Searching over the biaxial strain in the (001) plane for a target volume per atom in MnFeNi2 (I-4m2)

For MnFeNi2 (I-4m2), which biaxial strain in the (001) plane gives a volume per atom of 11.25 Å³, to within 0.02 Å³? Calculations with PBEsol, run in VASP, will tell us. The runs are restricted to 0, +1.2, +2.4 and +3.6 %, and no other settings can be used.

A first run at 0 % yields 11.19 Å³. Our value is too low. It is known that stretching a crystal usually gives it more volume, so the search continues with +2.4 %. This gives 11.37 Å³.

From a straight line through the two most recent points, the target lies near +0.8 %. At +1.2 %, the nearest available setting, the result is 11.29 Å³. Neither 0 % nor +1.2 % gives a result within the tolerance, even though the target of 11.25 Å³ lies between them and they are adjacent settings. The closest result is that of +1.2 %, namely 11.29 Å³, and a linear estimate places the target at about +0.7 %.